## Which of the films that contain hafnium has the wanted density of states near the Fermi level?

The task is to find, among 12 films that contain hafnium, one with a density of states near the Fermi level of 0.679 states/eV per atom, within 0.010 states/eV per atom. Candidates are calculated one after another with r2SCAN in the unnamed plane-wave code.

The mean nearest-neighbour distance of each candidate is known from earlier calculations and is listed in the table below.

| candidate | crystal structure | film | mean nearest-neighbour distance (Å) |
|---|---|---|---|
| HfTa2Si6(001) | C222 | 13.3 Å | 2.5766 |
| HfTiCN(11-20) | R3m | 4.7 Å | 2.0845 |
| ZrHfN2(110) | P4/mmm | 9.1 Å | 2.2107 |
| ZrHfSi2(100) | – | 11 Å, Zr at the surface | 2.6090 |
| HfTiSi4(110) | F222 | 8.5 Å | 2.5138 |
| HfTa2NbC4(010) | C2/m | 7.9 Å | 2.1512 |
| HfVSi4(010) | Amm2 | 8.9 Å | 2.4720 |
| Hf2In5(100) | P4/mbm | 15.3 Å | 2.9898 |
| HfCoNiSi2(100) | I-4m2 | 3.7 Å | 2.2334 |
| Zr3Hf4TiSi8(001) | – | 12 Å, Ti at the surface | 2.5372 |
| HfP(11-20) | P6_3/mmc | 5.4 Å | 2.4857 |
| Hf2TiC3(110) | I4/mmm | 9.1 Å | 2.1991 |

Among films that contain hafnium, a larger mean nearest-neighbour distance has mostly gone with a higher density of states near the Fermi level in earlier results. This guides which candidate to try next. First, Zr3Hf4TiSi8(001) is calculated, with a result of 0.553 states/eV per atom. Because the last result is too low, the next choice is ZrHfSi2(100), a crystal with a larger mean nearest-neighbour distance (2.6090 Å). It gives 0.454 states/eV per atom. This goes against the rule: ZrHfSi2(100) is further from the target, not closer. The mean nearest-neighbour distance evidently does not decide everything, and the search goes on. Because the last result is too low, the next choice is Hf2In5(100), a crystal with a larger mean nearest-neighbour distance (2.9898 Å). It gives 0.672 states/eV per atom. This matches the target of 0.679 states/eV per atom within the tolerance, so this crystal is the one we were looking for, found after three runs.